Target formation energy among crystals of space group P-6m2

Which of 8 crystals of space group P-6m2 has a formation energy of -0.70 eV/atom, within 0.02 eV/atom? Candidates are calculated one at a time with PW91 in Quantum ESPRESSO. The volume per atom of each candidate is known from earlier calculations. The values are listed below.

```
candidate,volume per atom (Å³)
CsSr2AsCl2,35.0
TaNbC2,11.6
ZrMoC2,11.5
ZrTaC2,12.0
ZrHfC2,12.8
ScTaS2,20.1
ZrWC2,11.5
TaInS2,21.5
```

Earlier results for crystals of space group P-6m2 show that those with a larger volume per atom mostly have a lower formation energy. This guides the choice among the candidates.

Starting with CsSr2AsCl2, the result is -1.74 eV/atom. This result is too low, so the next candidate should have a smaller volume per atom. It is ZrHfC2, with a volume per atom of 12.8 Å³, and gives -0.80 eV/atom. Too low a result calls for a smaller volume per atom. The candidate ZrMoC2, at 11.5 Å³, gives -0.46 eV/atom. The value lies above the target. The next choice is ZrTaC2, with a larger volume per atom of 12.0 Å³. It gives -0.69 eV/atom. The crystal therefore meets the target. No further candidates were examined.